I searched for the pressure at which the minimum direct gap of H4SeCN2 (Pmc2_1) comes to 2.552 eV, with a tolerance of 0.007 eV, running rVV10 in the unnamed code. Runs are only possible at 0, 1, 2 and 3 GPa, so I'll stick to those.

I started at 0 GPa and got 2.639 eV. With the first run placed at one end of the range of settings and its result too high, all remaining candidates lie on a single side. Among them, 2 GPa comes next, and it gives 2.526 eV.

The target lies between the results at 0 GPa and 2 GPa, so I tried 1 GPa, which is in between. It gives 2.554 eV. Since this is within the tolerance, I ended the search here.